**Target density among crystals of space group Amm2**

Among 11 crystals of space group Amm2, the workflow seeks one with a density within 0.20 g/cm³ of 8.59 g/cm³, calculating the density with CHGNet 0.3.0 in the chgnet package for one candidate at a time.

Known mean atomic mass for all candidates:

| candidate | mean atomic mass (u) |
|---|---|
| SnPbO3 | 75 |
| MnCu2SnSe4 | 77 |
| TiWO5 | 45 |
| WMoSi3Ge | 73 |
| NiWSi | 90 |
| Fe2OF3 | 31 |
| IrWO5 | 65 |
| Al3InAs4 | 62 |
| Mg2CrSO8 | 22 |
| Ni2CuSn | 75 |
| ZrGeO3 | 42 |

Among crystals of space group Amm2, earlier results show that a higher mean atomic mass mostly goes with a higher density. This guides the choice of candidates.

Mg2CrSO8 comes first and gives 3.01 g/cm³.

Too low. A candidate with a higher mean atomic mass is next, IrWO5 (65 u), which gives 7.88 g/cm³.

The last two results give a linear estimate of about 71 u for the mean atomic mass, so WMoSi3Ge, at 73 u, is next. It gives 8.57 g/cm³.

The search stops here, since this crystal matches 8.59 g/cm³.